# The density of Pb (fcc) as a function of pressure: locating the target

For Pb (fcc), we are looking for the pressure that gives a density of 11.9 g/cm³ within 0.1 g/cm³. Each run is a PBEsol calculation in Quantum ESPRESSO 7.5. For now, the set of settings we can run is limited to 0, 1, 2 and 4 GPa.

Starting from 4 GPa, we get 12.3 g/cm³. Our current value is too high, and pressure raises the density. That tells us which side to search, so the next setting was 1 GPa, giving 11.7 g/cm³.

A linear estimate from the last two runs points to about 2.0 GPa. The nearest available setting is 2 GPa, and it gives 11.9 g/cm³. This is close enough to the target of 11.9 g/cm³, and we stop after three runs.